## Finding the pressure that gives LaVO4 (I4_1/amd) a chosen volume per atom

This search looks for the pressure that gives LaVO4 (I4_1/amd) a volume per atom of 14.223 Å³ ± 0.020 Å³. The runs are made with LDA in Quantum ESPRESSO. The available settings are limited to 0, 1.5, 3 and 4.5 GPa.

The first run, at 0 GPa, gives 14.551 Å³. So far the value is too high. It is known that pressure lowers the volume per atom. This points to 3 GPa as the next setting. The result is 14.228 Å³. The target is met at 3 GPa, with 14.228 Å³. That took two runs.